Candidates: 13 crystals that contain fluorine. The band gap of each is calculated in turn with LDA in FLEUR until one reaches 5.1 eV within 0.3 eV. Structural relaxation was done separately, with PBE+D3(BJ), prior to these calculations.

Known mean atomic mass for all candidates:

| candidate | structure | mean atomic mass (u) |
|---|---|---|
| TaF5 | I4/m | 45.99 |
| InBiNF | P3m1 | 89.20 |
| HgPbF6 | P4/mmm | 65.22 |
| In2BiF | P4/nmm | 114.40 |
| SbOF | Pnma | 52.25 |
| MgF2 | rutile | 20.77 |
| YF3 | Immm | 36.48 |
| AuBiNF | P3m1 | 109.74 |
| SbOF | P2_1/c | 52.25 |
| CaBiS2F | P4/nmm | 66.44 |
| SrSbSe2F | P4/nmm | 77.26 |
| CdF2 | P-3m1 | 50.14 |
| NbSbAs2F2 | P-6m2 | 67.08 |

Within crystals that contain fluorine, earlier results link a higher mean atomic mass to a smaller band gap in most cases. The selection relies on this. First run: AuBiNF, giving 0.0 eV. Since the value falls short of the target, SbOF (Pnma) is chosen next for its lower mean atomic mass of 52.25 u. Result: 3.1 eV. The last value is too low. Moving to a lower mean atomic mass, the next candidate is YF3, with 36.48 u. It gives 7.0 eV. Joining the last two results by a straight line gives a mean atomic mass of roughly 44.16 u for the target. The closest candidate left is TaF5, with 45.99 u. It gives 5.0 eV. This crystal is the one sought. The search is complete.